The 8 crystals that contain gallium considered here are calculated one at a time with r2SCAN in VASP, until one gives a band gap of 0.6 eV within 0.1 eV. Values of the formation energy from earlier calculations are given for each candidate in the table below.

```
candidate    structure  formation energy (eV/atom)
Ga2Se2S             Cm                      −0.726
AlGaInP3          P3m1                      −0.513
Al3Ga2InSb6         P1                      −0.230
Ga2Te3              Cc                      −0.402
Al2GaSb3          Imm2                      −0.245
Al5GaN6           P31m                      −1.522
Ga2InBP4          P3m1                      −0.198
LiGaPdH6         P-31c                       0.033
```

Within crystals that contain gallium, earlier work shows that a smaller band gap is mostly found together with a higher formation energy, and candidates are chosen accordingly.

The first calculation, for Ga2InBP4, yields 0.4 eV. The result falls short of the target. The next candidate is therefore Al2GaSb3, whose formation energy is lower at −0.245 eV/atom, and it yields 1.1 eV. The result exceeds the target. The next candidate is therefore Al3Ga2InSb6, whose formation energy is higher at −0.230 eV/atom, and it yields 0.9 eV. The formation energy of the wanted crystal should lie between −0.230 eV/atom and −0.198 eV/atom, on the evidence of the results so far and the rule behind the search. No untried candidate is to be found there, so the search stopped after three runs. The nearest result was 0.4 eV, for Ga2InBP4.